### Share of Sn replaced by Ge as a route to a target volume per atom in ScAuSn (half-Heusler)

For ScAuSn (half-Heusler), the aim is a volume per atom of 22.015 Å³, within 0.100 Å³, and the share of Sn replaced by Ge needed for it is sought through calculations with PBEsol in the unnamed code. Runs could be performed at 0, 25, 50, 75 and 100 % and at no other settings.

At 50 %, the first run yields 20.953 Å³.

This is too low, and one run does not show which way to go, so a second run is made at 25 %. It gives 21.507 Å³.

On a straight line through the two latest results, the target falls at about 2 %, and the run at 0 %, the nearest available setting, gives 22.053 Å³.

That result is within the tolerance, and no further runs were needed.

All of the runs just described appear in the table below, arranged in the order they were performed.

```
share replaced (%)	volume per atom (Å³)
50	20.953
25	21.507
0	22.053
```